Among 10 crystals of four elements, we seek one whose effective hole mass is 1.674 mₑ within 0.060 mₑ, calculating candidates one by one with PBEsol in VASP. The crystal structures had previously been relaxed with r2SCAN. Earlier calculations give the band gap of each candidate, as listed in the table below.

| candidate | structure | band gap (eV) |
|---|---|---|
| Al3InSb2P2 | R3m | 0.42 |
| Ba3BPO7 | P6_3mc | 3.48 |
| Mg3Zn2Cd3Se8 | Pm | 1.14 |
| Mg3Zn2Cd3Te8 | Pm | 1.05 |
| Sr2NbBiO6 | Amm2 | 3.35 |
| Al6SbAs3P2 | Cm | 1.37 |
| Rb2TaAgS4 | Fddd | 2.49 |
| Ba4CaSn5O15 | P4/mmm | 0.81 |
| HfSi2GeO8 | P3m1 | 4.15 |
| SiGe2SnO8 | Imm2 | 1.84 |

The choice is guided by earlier results for crystals of four elements, in which the effective hole mass is mostly larger where the band gap is larger.

For Mg3Zn2Cd3Te8, the first crystal calculated, the effective hole mass is 0.260 mₑ. As the result falls short of the target, the next candidate should have a larger band gap. Ba3BPO7, with 3.48 eV, yields 1.913 mₑ. Joining the last two results by a straight line suggests a band gap near 3.13 eV. Among those left, Sr2NbBiO6 (3.35 eV) is the nearest and gives 1.643 mₑ. As the value lies within the tolerance of the target, this crystal is the one sought, found after three runs.